The question was which of 9 crystals of two elements has a density of states near the Fermi level of 0.119 states/eV per atom, within 0.020 states/eV per atom. The density of states near the Fermi level had to be calculated with HSE12 in VASP 6.6.1 for one candidate at a time. All structures had first been relaxed with r2SCAN, and the calculations were made on those. Each candidate's mean atomic mass, known in advance, is given below:

| candidate | structure | mean atomic mass (u) |
|---|---|---|
| RuMo | CsCl type | 99 |
| Al3Cu2 | P-3m1 | 42 |
| BeTe | NiAs type | 68 |
| AlP | NiAs type | 29 |
| NbN | WC type | 53 |
| Nb3Si | Pm-3n | 77 |
| HgSe | rock salt | 140 |
| YSb | rock salt | 105 |
| BeTe | rock salt | 68 |

For crystals of two elements, earlier results indicate that the density of states near the Fermi level is mostly higher where the mean atomic mass is higher. The choice of candidates followed this. The first calculation, for Nb3Si, gave 0.730 states/eV per atom. As the value was too high, I moved to AlP, whose mean atomic mass of 29 u is lower. It gave 0.068 states/eV per atom. On a straight line through the two latest results, the target corresponds to a mean atomic mass of about 33 u. Among the remaining crystals, Al3Cu2 is closest at 42 u. It gave 0.166 states/eV per atom. I regret that the search ended without finding a crystal that meets the requirement. By the rule that guided it and by the results obtained, the mean atomic mass of the wanted crystal should fall between 29 u and 42 u. No untried candidate lies in that interval. Of all the crystals computed, Al3Cu2 came closest, with 0.166 states/eV per atom.